This entry records a search for the strain along [110] under uniaxial stress that brings the volume per atom of TeSe (P4/mmm) to 26.21 Å³, with a tolerance of 0.01 Å³. Each run uses PBEsol in the unnamed code. Results can only be obtained for -2.25, -1.5, -0.75 and 0 %.

A first run at 0 % yields 26.36 Å³.

At this stage the result is too high. It is known that stretching a crystal usually gives it more volume, so the search moved to -1.5 %, which gave 26.30 Å³.

The last step went the right way but not far enough, so the next run is at -2.25 %. It gives 26.21 Å³.

The result is within the tolerance, and no further runs are needed.